## A target maximum zone-centre phonon frequency without LO shift among crystals that contain indium

This search goes through 11 crystals that contain indium for a maximum zone-centre phonon frequency without LO shift of 177.08 cm⁻¹, within 6.00 cm⁻¹. vdW-DF-cx calculations in SIESTA treat one candidate at a time. The table lists the mean nearest-neighbour distance of each candidate, taken from earlier calculations.

```
candidate      structure  mean nearest-neighbour distance (Å)
AlInPCl              R3m                               2.6019
AlInSbAs            Pmm2                               2.6018
InP          zinc blende                               2.5693
GaIn3Sb2As2          R3m                               2.6742
InTe            P6_3/mmc                               2.8335
GaInSe2           P6_3mc                               2.5873
InSe            P6_3/mmc                               2.6779
InAuSe2              R3m                               2.8020
LuInCu2          Heusler                               2.8005
TiIn           CsCl type                               2.9089
ScInSiS             P3m1                               2.5758
```

Earlier results for crystals that contain indium show that those with a larger mean nearest-neighbour distance mostly have a lower maximum zone-centre phonon frequency without LO shift. This guides the choice of candidate. The search starts with InSe, which gives 228.40 cm⁻¹. That is too high, so the next candidate has a larger mean nearest-neighbour distance: LuInCu2, at 2.8005 Å. It gives 177.55 cm⁻¹. This is the crystal that was looked for, so the search ends.